Using PBEsol in GPAW, we search for the strain along [11-20] under uniaxial stress at which the band gap of YHSe (P-6m2) equals 1.32 eV within 0.01 eV. The available settings are limited to 0, +0.8, +1.6 and +2.4 %.

Starting at 0 % gives 1.36 eV. Since the first run, at an extreme setting, came out too high, settings on only one side are left. Next: +0.8 %, giving 1.32 eV. The target, 1.32 eV, is met within tolerance. Search complete.